### Locating the pressure that gives KCrF3 (cubic perovskite) a chosen change in volume per atom

The aim is to find the pressure at which the change in volume per atom of KCrF3 (cubic perovskite) reaches −4.46 %, to within 0.30 %. Calculations with PBEsol in GPAW 26.7.0 are used for this. Runs can be performed only at 2, 4, 6 and 8 GPa.

A first run at 6 GPa yields −6.40 %. Too low, but a single run cannot show which way to go. A second run at 4 GPa gives −4.50 %. The result is close enough to the target, and no further runs are needed.